# Crystals that contain phosphorus: search for a prescribed Debye temperature

The aim is to identify which of 9 crystals that contain phosphorus has a Debye temperature of 310.77 K, within 10.00 K. The Debye temperature is calculated for one candidate at a time, using rev-vdW-DF2 in CP2K.

The following table gives the mean nearest-neighbour distance of each candidate, taken from previous calculations.

| candidate | structure | mean nearest-neighbour distance (Å) |
|---|---|---|
| In3AsP2 | I-4m2 | 2.60 |
| B3AsP2 | Imm2 | 1.98 |
| RuAsP | Pmn2_1 | 2.36 |
| K2CuPCl6 | Fm-3m | 2.65 |
| K2Pb2SbP | P3m1 | 3.06 |
| In2BP3 | I-4m2 | 2.33 |
| BaPd2P2 | I4/mmm | 2.65 |
| Al2In2SbP3 | Amm2 | 2.49 |
| K2Sn2SbP | P3m1 | 3.01 |

The selection of candidates is guided by earlier results for crystals that contain phosphorus, in which a larger mean nearest-neighbour distance mostly goes with a lower Debye temperature.

1. Starting with K2Pb2SbP, the result obtained is 157.70 K.
2. Being below the target, this result points to a crystal with a smaller mean nearest-neighbour distance. K2CuPCl6, whose mean nearest-neighbour distance is 2.65 Å, gives 283.54 K.
3. The straight line through the two latest results reaches the target at a mean nearest-neighbour distance near 2.56 Å. In3AsP2, whose mean nearest-neighbour distance of 2.60 Å is the closest among those left, gives 260.24 K.
4. Contrary to expectation, the result for In3AsP2 is further from the target. The mean nearest-neighbour distance alone does not account for the behaviour, and the search continues. Since the result falls short of the target, the next candidate should have a smaller mean nearest-neighbour distance. Al2In2SbP3, at 2.49 Å, is selected and yields 319.57 K.

This crystal meets the criterion, and no further candidates need to be examined.